The aim is to identify, from 10 films with (100) faces, a crystal whose ionisation energy equals 5.8 eV with a tolerance of 0.1 eV. Candidates are calculated one after another with r2SCAN+D4 in VASP 6.6.1. Prior to these calculations, all structures were relaxed using PBEsol. The band gap of each candidate, known from earlier calculations, is listed below.

\begin{tabular}{lrrr}
\hline
candidate & crystal structure & film & band gap (eV) \\
\hline
GaIn2Sb3(100) & I-4m2 & 9.0 Å & 0.7 \\
MgZn2S3(100) & I-4m2 & 5.8 Å & 3.0 \\
Ga3As2N(100) & Imm2 & 3.7 Å & 2.3 \\
In4SbPN2(100) & – & 8 Å, Sb at the surface & 1.3 \\
KCdSb(100) & P4/nmm & 11.9 Å & 0.5 \\
Mg3H2Cl4(100) & I4/mmm & 14.6 Å & 4.5 \\
Al2O3(100) & C2/m & 11.5 Å & 5.2 \\
GaInSb2(100) & Pmn2\_1 & 8.9 Å & 1.2 \\
In4AsPN2(100) & – & 8 Å, As at the surface & 1.2 \\
In2PN(100) & – & 8 Å, P at the surface & 1.1 \\
\hline
\end{tabular}

Previous results for films with (100) faces reveal a positive correlation: those with a larger band gap mostly exhibit a higher ionisation energy. This informs the order of evaluation.

The first candidate, Al2O3(100), gives an ionisation energy of 7.3 eV. As this exceeds the target, a crystal with a smaller band gap is chosen next: MgZn2S3(100), with 3.0 eV, which gives 6.2 eV. A linear estimate based on the two latest results gives a band gap of about 2.2 eV. The closest remaining crystal, Ga3As2N(100) (2.3 eV), yields 5.7 eV. The result agrees with 5.8 eV within the tolerance, so this crystal is the one sought.